Which of 13 films that contain indium has a surface energy of 0.43 J/m², within 0.02 J/m²? The surface energy is calculated for one candidate at a time, with SevenNet-0 in SevenNet.

The following table lists the candidates together with their mean nearest-neighbour distance, taken from earlier calculations.

| candidate | crystal structure | film | mean nearest-neighbour distance (Å) |
|---|---|---|---|
| ZnInNiSb(11-20) | P3m1 | 4.2 Å | 2.51 |
| AlIn4Sb2P3(010) | R3m | 6.4 Å | 2.56 |
| In2Ag(100) | I4/mcm | 10.2 Å | 2.92 |
| AlInBiSb(11-20) | R3m | 4.6 Å | 2.72 |
| Ga4InSb4P(010) | Cm | 4.3 Å | 2.55 |
| In2SbAs(11-20) | R3m | 4.5 Å | 2.70 |
| InTe(010) | C2/m | 6.7 Å | 2.96 |
| GaIn2AsP2(11-20) | P3m1 | 4.1 Å | 2.46 |
| In2TeSe(110) | P4/mmm | 15.3 Å | 2.94 |
| GaInO3(100) | C2/m | 6.4 Å | 1.93 |
| InAg3(111) | Cu3Au type | 9.8 Å | 2.97 |
| Sc2AlIn2N5(010) | Imm2 | 4.5 Å | 2.15 |
| YInN2(100) | P4/nmm | 3.4 Å | 2.15 |

In the earlier results for films that contain indium, the surface energy was mostly lower for crystals whose mean nearest-neighbour distance is larger. This trend guided the order in which candidates were examined.

First, ZnInNiSb(11-20) is calculated, giving a surface energy of 0.59 J/m². Since the value is too high, a candidate with a larger mean nearest-neighbour distance is chosen. In2SbAs(11-20) (2.70 Å) gives 0.29 J/m². A straight line through the last two results puts the target at a mean nearest-neighbour distance of about 2.61 Å. Of the remaining candidates, AlIn4Sb2P3(010) comes closest (2.56 Å), and it gives 0.42 J/m². The target 0.43 J/m² is thereby met, so this crystal was taken as the one looked for.